# Choosing one of the crystals that contain aluminium by its Young's modulus

The question here was which of the 10 crystals that contain aluminium reaches a Young's modulus of 154.21 GPa to within 3.00 GPa. I used PET-OMat-S in UPET and calculated the candidates one after the other.

From earlier calculations, I already knew the formation energy of each candidate. These values are listed here:

| candidate | structure | formation energy (eV/atom) |
|---|---|---|
| ScAlB2N4 | Pm | −1.05 |
| Al2SbAs | R3m | −0.28 |
| Al4In2As5P | P3m1 | −0.14 |
| AlNiCu | Cm | −0.28 |
| AlGa2In3P6 | P31m | −0.33 |
| Al4AsP3 | Amm2 | −0.59 |
| Al14NiPt | Cmmm | −0.17 |
| AlGa5Sb3As2P | Pm | −0.23 |
| AlIn3SbAs3 | R3m | −0.20 |
| TiAl4Ag2Mo | P4/mmm | −0.01 |

Earlier results for crystals that contain aluminium show that those with a higher formation energy mostly have a lower Young's modulus. I used this to guide my choice. I began the search with AlGa5Sb3As2P and obtained 83.00 GPa. To bring the result up, I went to ScAlB2N4, which has a lower formation energy (−1.05 eV/atom). Its result was 156.25 GPa. This crystal matches the target of 154.21 GPa within the tolerance, which ended my search.